**Search for the biaxial strain in the (001) plane that gives MgAl3 (Cmmm) a target volume per atom**

The search concerns MgAl3 (Cmmm): which biaxial strain in the (001) plane gives a volume per atom of 17.27 Å³, within 0.05 Å³? It is carried out with PBE in GPAW 26.7.0. No settings other than -3, -1.5, 0, +1.5 and +3 % are available for runs.

The first run is made at 0 %. Result: 17.86 Å³. The value so far is too high. Since stretching a crystal usually gives it more volume, −3 % was run next. It gave 17.24 Å³. This is within the tolerance of the target, and the search ends.